Which of the crystals that contain niobium reaches a target mean nearest-neighbour distance

To identify which of 14 crystals that contain niobium has a mean nearest-neighbour distance of 2.75 Å within 0.03 Å, we calculate the candidates one at a time with MACE-MPA-0 in MACE.

Each candidate's mean atomic mass, known in advance, appears in the table below.

```
candidate,mean atomic mass (u)
TaNb2P3 (P-3m1),76.6
NbFeO4 (I-4m2),35.5
BaCaNb2O6 (P4/mmm),45.9
Zr2NbSnO8 (P-4m2),43.5
NbCo (CsCl type),75.9
NbVS4 (Cmmm),45.3
NbSi4C5 (P3m1),26.5
K3NbO8 (I-42m),28.2
HfNb3C4 (Pmmn),63.2
HfTa2NbV2C4 (Pm),78.3
HfNbN (P3m1),95.1
KSrZrNbO6 (P4_2/mmc),40.7
NbPtIrW (Pmm2),166.0
Ti3NbO8 (P6_3mc),30.4
```

For crystals that contain niobium, earlier results link a higher mean atomic mass to a larger mean nearest-neighbour distance in most cases, which directs the search.

The first candidate, HfNbN, gives 2.21 Å. To bring the value up, we select NbPtIrW, whose mean atomic mass of 166.0 u is higher, and obtain 2.76 Å. This crystal meets the requirement, and no further candidates need checking.